Selecting from films with (100) faces by minimum direct gap

Task: find which of 12 films with (100) faces had a minimum direct gap of 2.193 eV, within 0.100 eV. The minimum direct gap was calculated with r2SCAN in VASP 6.6.1, one candidate at a time. Earlier calculations had given the mean nearest-neighbour distance for every candidate. These values are listed below.

| candidate | crystal structure | film | mean nearest-neighbour distance (Å) |
|---|---|---|---|
| Cd5Te4Se(100) | I-4m2 | 9.1 Å | 2.74 |
| Zn5TeS4(100) | I-4m2 | 5.9 Å | 2.32 |
| Al2AsP(100) | Pmn2_1 | 9.8 Å | 2.36 |
| In5As4P(100) | I-4m2 | 6.4 Å | 2.61 |
| Pb2SeS(100) | P4/nmm | 8.6 Å | 2.80 |
| SiO2(100) | rutile | 4.2 Å | 1.69 |
| Ca2ZnN2(100) | I4/mmm | 3.6 Å | 1.98 |
| BPS4(100) | I-4 | 7.9 Å | 1.93 |
| SiGeO4(100) | Cmmm | 15.2 Å | 1.78 |
| Cd2SeS(100) | Pmn2_1 | 6.4 Å | 2.52 |
| ZrHfO4(100) | Cmmm | 13.7 Å | 2.01 |
| HfO2(100) | P4_2/nmc | 8.8 Å | 2.04 |

Previous results for films with (100) faces had shown that the minimum direct gap was mostly smaller where the mean nearest-neighbour distance was larger. This was used to pick candidates. Started with SiO2(100), which gave 5.561 eV. To bring the value down toward the target, a larger mean nearest-neighbour distance was tried: In5As4P(100), at 2.61 Å, which gave 1.185 eV. A straight line through the last two results put the target at a mean nearest-neighbour distance of about 2.40 Å. Of those left, Al2AsP(100) came nearest (2.36 Å) and gave 2.227 eV. The value fell within the tolerance, so the search ended with this crystal.